### Searching among crystals of space group P2 that contain silicon for a prescribed density of states near the Fermi level

The question is which of 10 crystals of space group P2 that contain silicon has a density of states near the Fermi level of 0.251 states/eV per atom, to within 0.003 states/eV per atom. The density of states near the Fermi level is calculated for one candidate at a time with VASP at the PBEsol level. Previous calculations provide the volume per atom for all of the candidates. These values are given below.

```
candidate  volume per atom (Å³)
ZrHfMoSi6                15.015
TiNbMoSi6                13.799
ZrTaMoSi6                14.538
TiTaWSi6                 13.795
TiTaNbSi6                14.176
HfTaVSi6                 14.215
TiNbVSi6                 13.575
Si4GeSn3                 25.287
HfTiTaSi6                14.634
HfTaMoSi6                14.404
```

The choice is guided by earlier results for crystals of space group P2 that contain silicon, in which the density of states near the Fermi level is mostly lower where the volume per atom is larger. For TiNbMoSi6, the first crystal calculated, the density of states near the Fermi level is 0.335 states/eV per atom. This is too high, so a crystal with a larger volume per atom is taken next: ZrHfMoSi6, whose volume per atom is 15.015 Å³. It gives 0.248 states/eV per atom. The result agrees with the target of 0.251 states/eV per atom to within the tolerance, so this crystal is the one required.